I looked for the biaxial strain in the (100) plane at which the volume per atom of Zr2Se3S (Cm) reaches 24.01 Å³, within 0.03 Å³, by calculating it with PBE+D3(BJ) in GPAW 26.7.0. Only -0.5, 0, +0.5 and +1 % can be used as settings.

The first run, at 0 %, gives 23.63 Å³. At this point the result was too low. It is known that stretching a crystal usually gives it more volume, so the next run used +0.5 % and gave 23.82 Å³.

A linear estimate from the last two points gives about +1.00 %, so I chose the nearest available setting, +1 %. This yields 24.01 Å³. The value is within the tolerance, so the search was complete after three runs.

I summarize every run from this section in the following table, in the order in which it was made.

```
strain (%)	volume per atom (Å³)
0	23.63
0.5	23.82
1	24.01
```